Among 8 crystals of the NiAs type, we search for a Fermi velocity of 2.45 ×10⁵ m/s, with a tolerance of 0.06 ×10⁵ m/s. The Fermi velocity is calculated for one candidate after another, with MS2 in VASP 6.6.1. The relaxation of the structures was done beforehand, with PBE.

Below is the known mean atomic mass for each candidate.

```
candidate  mean atomic mass (u)
MnSe                       67.0
VS                         41.5
VP                         41.0
MnTe                       91.3
CdTe                      120.0
AuSn                      157.8
VSe                        65.0
MnS                        43.5
```

The choice was guided by earlier results for crystals of the NiAs type. In that group, those with a higher mean atomic mass mostly have a higher Fermi velocity.

For AuSn, the first candidate, we get 11.34 ×10⁵ m/s. That value is too high. We move to a lower mean atomic mass and take VP, whose mean atomic mass is 41.0 u. The result is 2.48 ×10⁵ m/s. The value is close enough to 2.45 ×10⁵ m/s. This crystal is the answer.